This search uses PBE in ABINIT to find the pressure at which RuO2 (rutile) reaches a volume per atom of 10.459 Å³ within 0.009 Å³. Only a fixed set of settings is available for the runs, namely 0, 1.5, 3 and 4.5 GPa.

Our first calculation is at 1.5 GPa. The result is 10.519 Å³. The result so far is too high. Since pressure lowers the volume per atom, the next setting should lie on the side that corrects this, so we ran 4.5 GPa, which gave 10.401 Å³.

Drawing a straight line through the last two results, we expect the target near 3.0 GPa. We take the closest setting we can, 3 GPa, and get 10.459 Å³. This meets the target within the tolerance, and the search stops here. All together, three runs were made.